This section describes a search for the pressure that brings the lattice parameter b of AlGa2Sb3 (Imm2) to 12.7641 Å, within a tolerance of 0.0200 Å. All runs used PBE in VASP 6.6.1. Runs could be performed only at 0, 1.5, 3, 4.5 and 6 GPa.

Starting at 4.5 GPa, we obtain 12.8477 Å. At this point the value is too high. It is known that pressure usually shortens the lattice parameters. Following this, we chose 6 GPa, which gives 12.7563 Å. With this, the target of 12.7641 Å is met within the tolerance, and the search is finished after two runs. By interpolation between the runs, the exact value of 12.7641 Å corresponds to about 5.87 GPa.